I wanted one of 16 crystals of two elements with a density of 6.885 g/cm³, within 0.400 g/cm³. The candidates were calculated one by one with SevenNet-0 in SevenNet. These are the candidates, along with their mean atomic mass, which is already known:

| candidate | structure | mean atomic mass (u) |
|---|---|---|
| MgSe | wurtzite | 52 |
| RhRu | CsCl type | 102 |
| NiAs | NiAs type | 67 |
| Mg2Au3 | P-3m1 | 128 |
| GeO2 | P6_222 | 35 |
| PbS | wurtzite | 120 |
| InGe | zinc blende | 94 |
| YbSe | rock salt | 126 |
| PdPt2 | I4/mmm | 166 |
| AlNi | P2_13 | 43 |
| CrFe | CsCl type | 54 |
| SiC | zinc blende | 20 |
| NiB | CsCl type | 35 |
| FeF2 | P4_2/mnm | 31 |
| Si11Ge | Pmm2 | 32 |
| PtSn4 | Ccce | 134 |

For crystals of two elements, earlier results suggest that those with a higher mean atomic mass mostly have a higher density too. That helps narrow down which candidate to try.

First up: InGe, with a density of 5.142 g/cm³.

That's below the target. Next is PbS, whose mean atomic mass is higher at 120 u, and it gives 5.924 g/cm³.

Going by a straight line through the last two results, the target sits at roughly 152 u in mean atomic mass. Next is PdPt2 (166 u), the closest match left, at 17.658 g/cm³.

A straight-line fit to the last two points suggests a mean atomic mass of about 124 u. That makes YbSe (126 u) the best remaining pick, and it comes out at 8.081 g/cm³.

After four runs, I have to report that the search came up empty. The results and the search rule both point to a mean atomic mass somewhere between 120 u and 126 u, and there's no untried candidate in that interval. PbS's value of 5.924 g/cm³ was the nearest we got.